For AlGa4As5 (I-4), we need the biaxial strain in the (001) plane at which its mean nearest-neighbour distance comes to 2.4403 Å within 0.0006 Å. We find it with LDA runs in VASP 6.6.1. We can run at 0, +0.5, +1 and +1.5 % only.

At 0 %, the first result is 2.4322 Å.

Next comes +1 %, chosen because stretching a crystal usually moves its atoms apart and the value so far is too low. This run gives 2.4405 Å. The target of 2.4403 Å is thus met within the tolerance after two runs.